Here we look for a crystal with a maximum zone-centre phonon frequency without LO shift of 889.5 cm⁻¹, within 20.0 cm⁻¹, among 16 crystals of four elements. One candidate at a time is calculated with PET-OMAD-S using UPET.

Before we start, let's look at the mean nearest-neighbour distance of each candidate, as found in earlier calculations.

| candidate | mean nearest-neighbour distance (Å) |
|---|---|
| CaZnW2O8 (P2) | 1.893 |
| ZnPtTeSe (P4/mmm) | 2.678 |
| ZnPb5SeS5 (P2) | 2.654 |
| Ge4SnTe2S3 (R3m) | 2.716 |
| AlGa2In2Sb5 (R3m) | 2.686 |
| SrAl2InSb (P3m1) | 2.821 |
| Ca6As2Br3Cl3 (P4mm) | 2.846 |
| Ag2PbAsP (P4mm) | 2.692 |
| Zn2Pb6Se5S3 (Pm) | 2.669 |
| ZrV3CN3 (Amm2) | 2.024 |
| Al2In2Sb3N (R3m) | 2.451 |
| ZrTi2PbS6 (P4/mmm) | 2.502 |
| Zn3Hg2SeS4 (R3m) | 2.367 |
| LiPtRhBi (F-43m) | 2.755 |
| Be7HgTe2Se6 (Amm2) | 2.267 |
| GaInB2As4 (P4/mmm) | 2.471 |

Here a trend helps: among crystals of four elements, a larger mean nearest-neighbour distance mostly goes with a lower maximum zone-centre phonon frequency without LO shift, according to earlier results. This guides which candidate to try next.

As a first try, Be7HgTe2Se6 gives 562.7 cm⁻¹. This is too low, so a crystal with a smaller mean nearest-neighbour distance is taken next: CaZnW2O8, with 1.893 Å. It gives 883.9 cm⁻¹. That value is close enough to the target of 889.5 cm⁻¹, and this crystal is the one the search was after. It took two runs.